Screening films with (11-20) faces for a wanted ionisation energy

The aim is to find which of 10 films with (11-20) faces has an ionisation energy of 8.0 eV, within 0.1 eV. The ionisation energy is calculated for one candidate at a time with PBE0@PBE in GPAW 26.7.0. The calculations used crystal structures that had been relaxed beforehand with r2SCAN.

Earlier calculations provide the band gap of each candidate, as listed below.

```
candidate	crystal structure	film	band gap (eV)
MgZnSe2(11-20)	P3m1	10.4 Å	3.96
KNO3(11-20)	R3m	11.0 Å	5.99
Al2SbAs(11-20)	R3m	10.5 Å	1.77
BaAgAs(11-20)	P6_3/mmc	9.0 Å	1.57
Al4SbAs2P(11-20)	P3m1	8.2 Å	2.63
CaCN2(11-20)	R-3m	7.4 Å	4.72
Mg3Se2S(11-20)	P3m1	4.1 Å	4.50
GeSnSeS(11-20)	R3m	4.0 Å	2.42
CaCd2P2(11-20)	P-3m1	6.5 Å	1.75
CdTe(11-20)	wurtzite	6.9 Å	3.18
```

For films with (11-20) faces, earlier results show that a larger band gap mostly goes with a higher ionisation energy, and the choice of candidates followed this trend.

Starting with CdTe(11-20), the calculated ionisation energy is 6.3 eV. The value lies below the target. The next candidate, KNO3(11-20), has a larger band gap of 5.99 eV and gives 8.0 eV. The result matches the target of 8.0 eV within the tolerance, so this crystal is the one sought.